### A search of crystals that contain nitrogen for a given effective hole mass

Calculations with SCAN in GPAW are used to search 10 crystals that contain nitrogen for one with an effective hole mass of 0.394 mₑ, within 0.020 mₑ. Only one candidate is calculated at a time. Before the values were computed, the structures were relaxed with r2SCAN. The following values of the minimum direct gap are available from earlier calculations.

```json
[
  {"candidate": "YScGaN3", "structure": "Imm2", "minimum direct gap (eV)": 2.0},
  {"candidate": "GaInN2", "structure": "P3m1", "minimum direct gap (eV)": 0.6},
  {"candidate": "Au3N", "structure": "ReO3 type", "minimum direct gap (eV)": 1.4},
  {"candidate": "YScIn2N4", "structure": "P4mm", "minimum direct gap (eV)": 1.1},
  {"candidate": "ScGaN2", "structure": "P3m1", "minimum direct gap (eV)": 2.6},
  {"candidate": "MgZrN2", "structure": "P3m1", "minimum direct gap (eV)": 3.4},
  {"candidate": "YScAlN3", "structure": "Imm2", "minimum direct gap (eV)": 1.6},
  {"candidate": "YScAl2N4", "structure": "P4mm", "minimum direct gap (eV)": 0.6},
  {"candidate": "GaBN2", "structure": "P3m1", "minimum direct gap (eV)": 3.9},
  {"candidate": "GaAlN2", "structure": "P3m1", "minimum direct gap (eV)": 3.5}
]
```

Earlier results for crystals that contain nitrogen show that those with a larger minimum direct gap mostly have a larger effective hole mass. This is used to guide the choice of the next candidate. The first candidate is YScGaN3, and its effective hole mass is found to be 0.475 mₑ. This is too high, so a crystal with a smaller minimum direct gap is taken next: YScAlN3, whose minimum direct gap is 1.6 eV. It gives 0.402 mₑ. This crystal meets the target within the tolerance, and no further candidates are examined after two runs.